On the strain along [1-100] under uniaxial stress needed for a given density in MoPb2 (P6_422)

Calculations with PBEsol in VASP are used to find at which strain along [1-100] under uniaxial stress the density of MoPb2 (P6_422) comes to 13.24 g/cm³, within 0.01 g/cm³. Runs could be performed at -2.25, -1.5, -0.75 and 0 % and at no other settings.

Starting at 0 %, the value obtained is 13.12 g/cm³.

Here the value was too low, and stretching a crystal usually lowers its density. The next setting chosen on that basis was −1.5 %, giving 13.20 g/cm³.

Drawing a straight line through the last two results puts the target near −2.25 %, so the next run is at −2.25 %, the closest setting available. It gives 13.24 g/cm³.

The result falls within the tolerance, which concluded the search.

Listed below, in order of execution, are all the runs discussed so far.

```
strain (%)  density (g/cm³)
0                     13.12
−1.5                  13.20
−2.25                 13.24
```